The aim was to find, among 9 crystals of three elements, a crystal with a maximum zone-centre phonon frequency without LO shift of 637 cm⁻¹ within 20 cm⁻¹. Calculations used MACE-MPA-0+D3(BJ) in MACE, one candidate after another.

The table below lists the volume per atom of each candidate from earlier calculations.

| candidate | structure | volume per atom (Å³) |
|---|---|---|
| Mg4Zn3O7 | R-3m | 9.6 |
| Ag2ICl | P4mm | 24.9 |
| K4IrO4 | I4/m | 18.0 |
| GaCuSe2 | I-42d | 21.8 |
| MgHfO3 | R32 | 11.5 |
| In2TeSe | P6_3mc | 32.7 |
| Sn5Se2S8 | P3m1 | 23.0 |
| AgIO4 | I-42m | 16.4 |
| ZnCdCl4 | C2/m | 23.0 |

Among crystals of three elements, a larger volume per atom mostly goes with a lower maximum zone-centre phonon frequency without LO shift, according to earlier results. This trend guided the search.

For ZnCdCl4, the first candidate, the maximum zone-centre phonon frequency without LO shift is 244 cm⁻¹. The value is too low. The next candidate, MgHfO3, has a smaller volume per atom of 11.5 Å³ and gives 679 cm⁻¹. The result exceeds the target. AgIO4, with its larger volume per atom of 16.4 Å³, gives 746 cm⁻¹. AgIO4 does not follow the rule of thumb, since its result lies further from the target. The volume per atom is not the only factor. To lower the result, we chose K4IrO4, whose volume per atom is larger (18.0 Å³). This gives 645 cm⁻¹. The result lies within the tolerance. This crystal is the one sought for a target of 637 cm⁻¹, found after four runs.